Finding a desired effective hole mass among crystals of space group P4/nmm

The goal is an effective hole mass of 0.490 mₑ, within 0.030 mₑ. We test 12 crystals of space group P4/nmm one by one, using r2SCAN+rVV10 in VASP 6.6.1. For each candidate, the band gap is known from earlier calculations. The values are as follows.

```
candidate,band gap (eV)
GeO,1.01
CdSnO2,1.01
LaHS,0.33
SnPbBr4,1.43
SrSnBr4,2.85
LuHS,0.66
MgSnSe2,0.47
MgSnS2,0.72
MgPbO2,2.27
BiClO,2.99
BaZrN2,1.42
SnPbF4,3.61
```

The choice follows a trend from earlier results for crystals of space group P4/nmm: where the band gap is larger, the effective hole mass is mostly larger. First, MgPbO2: the effective hole mass is 1.016 mₑ. Too high, so a crystal with a smaller band gap is tried: CdSnO2, at 1.01 eV, which gives 0.622 mₑ. A straight line gives about 0.59 eV for the band gap. Among the remaining crystals, LuHS (0.66 eV) is nearest. The result is 0.723 mₑ. The value for LuHS moved away from the target. Thus band gap is not the only factor. We go on. Since the value is too high, we try LaHS. Its band gap of 0.33 eV is smaller. The result is 0.504 mₑ. It meets the target within the tolerance. The search ends after four runs.